# A target bulk modulus among crystals of space group P-42_1m

Goal: a bulk modulus of 157 GPa, within 10 GPa, among 13 crystals of space group P-42_1m. Method: PBEsol in VASP, applied to one candidate after another. The following table lists the mean nearest-neighbour distance of the candidates. All values come from earlier calculations.

```
candidate  mean nearest-neighbour distance (Å)
BaTeS2                                  2.6758
HfGeO4                                  1.9335
MgSb2O6                                 1.9471
BaTe3                                   3.1152
SnSiO4                                  1.8351
MgBi2O6                                 2.0741
BaS3                                    2.3581
BaTe2S                                  2.7276
IrRuO4                                  1.9460
ZrGeO4                                  1.9357
BaSe3                                   2.6303
RuWO4                                   1.9384
GeSnO4                                  1.9271
```

The trend holds within crystals of space group P-42_1m. Earlier results link a larger mean nearest-neighbour distance to a lower bulk modulus in most cases. So the mean nearest-neighbour distance guides the choice.

The search begins with BaTeS2, which gives 41 GPa. The last result is too low. So the next candidate has a smaller mean nearest-neighbour distance: MgBi2O6, at 2.0741 Å. It gives 123 GPa. Too low. The next choice is HfGeO4, whose mean nearest-neighbour distance is smaller, at 1.9335 Å. Its result is 223 GPa. The linear estimate from the last two results is a mean nearest-neighbour distance of about 2.0263 Å. Among the remaining candidates, MgSb2O6 is nearest, with 1.9471 Å. The result is 160 GPa. This is the crystal we were looking for. Its result matches the target, 157 GPa.